Which of 11 crystals of three elements has a density of 8.948 g/cm³, within 0.200 g/cm³? The density is calculated with r2SCAN in the unnamed code for one candidate at a time.

The table below lists the mean atomic mass, already known, for each candidate.

```
candidate	mean atomic mass (u)
Zn4SeS3 (Pm)	54.58
Ga5CuSe8 (F-43m)	74.57
Hf2TaN (Cmmm)	137.98
CdSn5Se6 (C2/m)	98.32
Ti3CN2 (P-3m1)	30.60
LaOF (P4/nmm)	57.97
ScTaC2 (R-3m)	62.48
Cu3AuSn4 (P-3m1)	107.81
AlGa4P5 (I-4m2)	46.07
Lu4Se3S (Pm-3m)	121.11
LaCoO3 (cubic perovskite)	49.17
```

For crystals of three elements, earlier results indicate that the density is mostly higher where the mean atomic mass is higher. The search uses this as a guide.

1. The first candidate is Hf2TaN, and its density comes out as 14.160 g/cm³.
2. With the result above the target, Ga5CuSe8 is chosen for its lower mean atomic mass of 74.57 u. It gives 5.713 g/cm³.
3. Taking a straight line through the last two results, a mean atomic mass of about 98.85 u should meet the target. This makes CdSn5Se6, at 98.32 u, the next choice, and it gives 6.105 g/cm³.
4. Since the result is too low, the next candidate has a higher mean atomic mass. This is Lu4Se3S, at 121.11 u, and it gives 9.419 g/cm³.
5. On a straight line through the two latest results, the target lies near a mean atomic mass of 117.87 u. Among the remaining candidates, Cu3AuSn4 (107.81 u) is closest and yields 9.127 g/cm³.

Since this is within the tolerance of the target value, this crystal is the one that was looked for, found after five runs.